The target is a band gap of 2.355 eV for K3Cr2AgO8 (P-3m1), to within 0.020 eV. The setting varied is share of K replaced by Rb, and each run uses PBE in VASP 6.6.1. The data cover the settings 0, 33.3, 66.7 and 100 % and no others.

The search begins at 100 %, with a result of 2.450 eV. Too high a value at the very first setting, which lies at one end of the range, leaves settings on one side only. Of these, 33.3 % is tried next and gives 2.304 eV. Drawing a straight line through the two latest results puts the target near 57 %. At 66.7 %, the nearest setting, the result is 2.427 eV. The search ends without a match. The target of 2.355 eV falls between the results for 33.3 % and 66.7 %, two neighbouring settings, and neither is within the tolerance. 33.3 % is closer, with 2.304 eV, and a straight line between the results meets the target at about 47 %.